Target: film height of TaMoTe4 (single layer) equal to 3.652 Å (tolerance 0.005 Å). Varied: biaxial strain in its plane. Method: PBE, SIESTA. The permitted settings are 0, +1, +2 and +3 %. No other values can be requested.

Run 1: 0 %, result 3.756 Å. +2 % is run second. The first run used an extreme setting and gave too high a value, which leaves only settings on one side. The value for +2 % is 3.663 Å. The last step moved in the right direction but not far enough. The next run, at +3 %, gives 3.638 Å. Between +2 % and +3 %, which are neighbours in the set of settings, the result crosses 3.652 Å without coming within the tolerance. Closest: +2 %, 3.663 Å. Estimated position of 3.652 Å by linear interpolation: about +2.4 %.